# Tuning the volume per atom of Au2Bi (P6_3/mmc) by pressure

The question is: what pressure brings the volume per atom of Au2Bi (P6_3/mmc) to 21.713 Å³, to within 0.020 Å³? The calculations use r2SCAN in VASP 6.6.1. Runs can be done at 0, 0.5, 1 and 1.5 GPa, and at no other setting.

We start at 0 GPa. The result is 21.932 Å³.

The next run uses 0.5 GPa and gives 21.822 Å³. This choice follows from two facts: the value so far is too high, and pressure lowers the volume per atom.

A straight line through the last two runs reaches the target at about 1.00 GPa. The nearest available setting is 1 GPa, and it gives 21.714 Å³.

This is within the tolerance, so the search ends.